## Which biaxial strain in the (100) plane gives Ti2NbCN2 (Amm2) the wanted mean nearest-neighbour distance

To find the biaxial strain in the (100) plane that gives Ti2NbCN2 (Amm2) a mean nearest-neighbour distance of 2.138 Å within 0.002 Å, I ran PBEsol calculations in SIESTA. The setup allows runs at -1, -0.5, 0, +0.5 and +1 % and at no other settings.

The first setting is -0.5 %. The result is 2.113 Å. The value so far is too low. Since stretching a crystal usually moves its atoms apart, the next run was 0 %, which gave 2.124 Å. A linear estimate through the last two runs gives about +0.64 %. +0.5 % is the nearest setting there, with 2.132 Å. The linear estimate from the last two runs is about +0.87 %. The closest setting available is +1 %, giving 2.139 Å. That is close enough to 2.138 Å, so no further runs are needed.